Among 9 crystals that contain oxygen, the aim is to find a crystal with a Debye temperature of 377.9 K, within 6.0 K. The calculations use SevenNet-0+D3(BJ) in SevenNet and treat one candidate at a time.

Earlier calculations provide the volume per atom for every candidate, as listed in the table.

```
candidate       structure  volume per atom (Å³)
NaTaO2           P6_3/mmc                10.809
NaLi3Ta2Nb2O12         Cm                14.822
TiSiO4                 P2                15.799
MgCdGeSnO6             R3                11.526
KLaSn2O6             Amm2                13.575
KTaO2            P6_3/mmc                13.018
ScGaIn2O6             R-3                11.932
TiSiO4               F222                16.657
AlInCu2O4            P2/m                11.938
```

Since earlier results for crystals that contain oxygen show that those with a larger volume per atom mostly have a lower Debye temperature, the volume per atom of each candidate offered a guide to where its Debye temperature would lie. The first result is that of TiSiO4 (F222): 324.9 K. The result lies below the target. The next candidate therefore has a smaller volume per atom: NaLi3Ta2Nb2O12, at 14.822 Å³, which gives 259.1 K. The rule of thumb does not hold for NaLi3Ta2Nb2O12, whose result moved away from the target. Other factors besides the volume per atom play a part, and the search goes on. With the value too low, a candidate with a smaller volume per atom follows. MgCdGeSnO6, whose volume per atom is 11.526 Å³, gives 454.6 K. The last two results, joined by a straight line, point to a volume per atom of about 12.819 Å³. Running KTaO2 (13.018 Å³), the nearest remaining, gives 373.9 K. With this, the search has found the crystal it was looking for after four runs.